Ag5Hg4 (I4/mmm): share of Ag replaced by Pd required for a given maximum zone-centre vibration frequency

We look for the share of Ag replaced by Pd at which Ag5Hg4 (I4/mmm) has a maximum zone-centre vibration frequency of 142.6 cm⁻¹, within 1.0 cm⁻¹. The runs use MACE-MPA-0 in MACE 0.3.16. Only the following settings are available for calculation: 20, 60, 80 and 100 %.

Starting at 80 % gives 146.1 cm⁻¹. Since the value exceeds the target and one run gives no direction, the next run is at 100 %. The result is 159.2 cm⁻¹. Moving away from the target. Reversing to 60 % yields 138.9 cm⁻¹. No setting meets the tolerance. The target 142.6 cm⁻¹ lies between the results for 60 % and 80 %, which are neighbours, but neither result is close enough. The closest is 80 %, with 146.1 cm⁻¹. A straight line between the two results reaches the target at about 70 %.

The runs described above are listed below in the order in which they were made.

| share replaced (%) | max. vibration at Γ (cm⁻¹) |
|---|---|
| 80 | 146.1 |
| 100 | 159.2 |
| 60 | 138.9 |